### Target density of states near the Fermi level among crystals that contain cobalt

Calculations with r2SCAN+rVV10 in the unnamed code are made one candidate at a time to find which of 10 crystals that contain cobalt has a density of states near the Fermi level of 1.16 states/eV per atom, within 0.04 states/eV per atom. The crystal structures had been relaxed beforehand with PBEsol.

The candidates and their known mean atomic mass are as follows.

| candidate | mean atomic mass (u) |
|---|---|
| MnCo2Si (Heusler) | 50.2 |
| LaCo2B2 (I4/mmm) | 55.7 |
| AlCoAg2 (R-3m) | 75.4 |
| GdCo5 (P6/mmm) | 75.3 |
| CoAgGe2 (Pmn2_1) | 78.0 |
| Co4Si3Ge (Pm) | 49.1 |
| CoRu (P4/mmm) | 80.0 |
| CoPdSi (Amm2) | 64.5 |
| CoNiSiGe (P2_1) | 54.6 |
| CoAgMo6 (Pm-3) | 92.8 |

Earlier results for crystals that contain cobalt show that a higher mean atomic mass mostly comes with a higher density of states near the Fermi level. This trend guides the choice of candidates. Candidate 1 is CoNiSiGe, and the result is 0.42 states/eV per atom. This is below the target, so the next candidate has a higher mean atomic mass: CoRu, with a mean atomic mass of 80.0 u. It gives 1.16 states/eV per atom. The result agrees with the target of 1.16 states/eV per atom within the tolerance. The search ends with this crystal.